Pressure and the mean nearest-neighbour distance of CaMg2HgO4 (R3m)

The pressure is sought at which the mean nearest-neighbour distance of CaMg2HgO4 (R3m) comes to 2.2007 Å, to within 0.0040 Å. Runs use PBE+D3(BJ) with VASP. The entries for this crystal cover 0, 5, 10, 15 and 20 GPa and no other settings.

The first run, at 0 GPa, gives 2.2287 Å.
The current result is too high, and pressure usually brings the atoms closer together. The search therefore moves to 10 GPa. This gives 2.1804 Å.
Drawing a straight line through the last two runs puts the target near 5.8 GPa. The closest available setting is 5 GPa, which gives 2.2028 Å.
The result lies within the tolerance, and the search stops here.

All runs described above are listed below in the order in which they were made.

```
pressure (GPa)	mean nearest-neighbour distance (Å)
0	2.2287
10	2.1804
5	2.2028
```